**Adjusting pressure to reach a chosen mean nearest-neighbour distance in MnFeNiPt (Pmmm)**

The task was to determine at which pressure MnFeNiPt (Pmmm) has a mean nearest-neighbour distance of 2.5744 Å to within 0.0010 Å. I answered it with PBEsol runs in VASP. My runs are restricted to a fixed set of settings, namely 0, 1.5, 3 and 4.5 GPa.

The first run, at 0 GPa, gave 2.5813 Å. At this point the result is too high. I know that pressure usually brings the atoms closer together, so the next setting to try is 1.5 GPa. It gave 2.5741 Å.

The result lies within the tolerance of the target, so no further runs are needed. I estimate by interpolation that exactly 2.5744 Å is reached at about 1.44 GPa.